Which pressure gives H4C9N2O (C2/m) a maximum zone-centre phonon frequency without LO shift of 3198.6 cm⁻¹, within 3.0 cm⁻¹, is the question here, and calculations with r2SCAN+D3(BJ) in the unnamed code settle it. Runs are available at 0, 1, 2 and 4 GPa and at no other settings.

We begin at 2 GPa and obtain 3206.5 cm⁻¹. The first value is too high, but the way down is not yet clear. A run at 1 GPa gives 3193.6 cm⁻¹. The target of 3198.6 cm⁻¹ falls between the results for 1 GPa and 2 GPa, and no setting lies between these two. Neither result is within the tolerance. The best available choice is 1 GPa, with 3193.6 cm⁻¹, while a straight line between the two results reaches the target at about 1.4 GPa.